Tuning the lattice parameter a of SnC (zinc blende) by share of C replaced by N

Goal: find the share of C replaced by N at which the lattice parameter a of SnC (zinc blende) reaches 5.039 Å, within 0.001 Å. Calculated with r2SCAN in GPAW 26.7.0. Settings are limited to 0, 6.25, 12.5 and 25 %. Other values cannot be run.

At 6.25 % the value is 5.041 Å. Value too high so far. Direction unknown, so tried 25 %. Got 5.058 Å. Direction was wrong. Other side, 0 %, gives 5.039 Å. That is within the tolerance. We stop here.

The runs above, listed in order:

| share replaced (%) | a (Å) |
|---|---|
| 6.25 | 5.041 |
| 25 | 5.058 |
| 0 | 5.039 |